A search of crystals that contain tellurium for a prescribed longitudinal speed of sound

One of 15 crystals that contain tellurium is to be identified whose longitudinal speed of sound comes to 4.171 km/s, within 0.040 km/s. The candidates are calculated in turn with LDA in SIESTA 5.4.2. The mean atomic mass of each candidate is already known and is listed in the following table.

```
candidate          mean atomic mass (u)
Sb2Te3 (R-3m)                       125
Cd3TeS2 (P3m1)                       88
Zn3Te2Se (Imm2)                      88
GaAgTe2 (I-42d)                     108
Mg3CdTe3Se (Pmm2)                    81
AlAgTe2 (I-42d)                      98
Pb4TeSe3 (Pm-3m)                    149
Pb2TeSe (R-3m)                      155
Al2Cu2TeS3 (C2)                      51
NiPtTe2 (R3m)                       127
Hg3Te2Se (I-4m2)                    156
HgCdTe2 (P4/mmm)                    142
Mg3CdTe4 (P-43m)                     87
CdTe (wurtzite)                     120
CuTeCN (P6_3mc)                      54
```

In earlier results for crystals that contain tellurium, the mean atomic mass and the longitudinal speed of sound mostly move in opposite directions, a higher mean atomic mass corresponding to a lower longitudinal speed of sound. This trend directs the search.

1. The first calculation, for Pb4TeSe3, yields a longitudinal speed of sound of 3.380 km/s.
2. Too low a result calls for a lower mean atomic mass. The candidate AlAgTe2, at 98 u, gives 3.853 km/s.
3. A straight line through the last two results places the target at a mean atomic mass of about 64 u. Of the remaining candidates, CuTeCN comes nearest (54 u), and it gives 3.986 km/s.
4. Since the value is too low, the search moves to a lower mean atomic mass and takes Al2Cu2TeS3 (51 u), which yields 5.506 km/s.

For the target of 4.171 km/s, the required mean atomic mass lies between 51 u and 54 u, as follows from the results collected and the rule applied in the search. No untried candidate has a mean atomic mass within these bounds, so the search closes with no match. The closest result was that of CuTeCN, 3.986 km/s.